Among 15 crystals that contain sulfur, one is sought whose minimum direct gap equals 3.92 eV within 0.10 eV. The candidates are calculated one after the other with r2SCAN in VASP. The structures entering these calculations were taken from an earlier relaxation with PBEsol.

The following table gives the mean atomic mass of all candidates, as known beforehand.

| candidate | mean atomic mass (u) |
|---|---|
| RbAuS (Cmcm) | 105 |
| KHS (P2_1/m) | 24 |
| Ag2SeC2SN2 (Pm) | 47 |
| Mg3ZnS4 (P-6m2) | 33 |
| Na4SnS4 (P-42_1c) | 38 |
| Mg2HgSe2S (I-4m2) | 73 |
| CdPbS2 (R-3m) | 96 |
| BaHg2Si2S7 (Pc) | 68 |
| Cd2SeS (R-3m) | 84 |
| Mg5TeS4 (I-4m2) | 38 |
| GeSnTeS (R3m) | 88 |
| Al2CS (R3m) | 25 |
| TiSnPb2S6 (Amm2) | 77 |
| ZnBeS2 (P-6m2) | 35 |
| Ge2SeSO6 (Pm) | 35 |

Among crystals that contain sulfur, the minimum direct gap has in earlier results mostly fallen as the mean atomic mass rises, and the search is guided accordingly.

The first crystal calculated is Ge2SeSO6, with a result of 3.21 eV.

As the value falls short of the target, the next candidate should have a lower mean atomic mass. This is KHS, at 24 u, which gives 3.98 eV.

As this agrees with the target value of 3.92 eV within the tolerance, this crystal is the one sought.